# Searching among crystals of space group P2_1/c for a given formation energy

Among 8 crystals of space group P2_1/c, we look for one whose formation energy is -2.82 eV/atom, allowing 0.10 eV/atom. Each candidate's formation energy is calculated in turn using r2SCAN in VASP. We begin from the mean nearest-neighbour distances obtained in earlier calculations, shown for each candidate in the table that follows.

| candidate | mean nearest-neighbour distance (Å) |
|---|---|
| CaCdC2O6 | 1.4933 |
| Pt5Te4 | 2.5793 |
| Pt5S4 | 2.3568 |
| ZrSiO4 | 1.8219 |
| NiPtAs4 | 2.4128 |
| Pt5Se4 | 2.4492 |
| Mg3WO6 | 1.9539 |
| Bi2O3 | 2.1597 |

To decide which candidate to try, we rely on earlier results for crystals of space group P2_1/c, in which those with a larger mean nearest-neighbour distance mostly also have a higher formation energy. We start with Bi2O3 and obtain a formation energy of -1.32 eV/atom. The result is too high, so we pick ZrSiO4, which has a smaller mean nearest-neighbour distance of 1.8219 Å. Its calculation gives -3.18 eV/atom. A straight line through the last two results puts the target at a mean nearest-neighbour distance of about 1.8873 Å. Of the candidates left, Mg3WO6 comes nearest with 1.9539 Å, and it gives -2.76 eV/atom. The search is thus finished after three runs, since this crystal is the one we set out to find.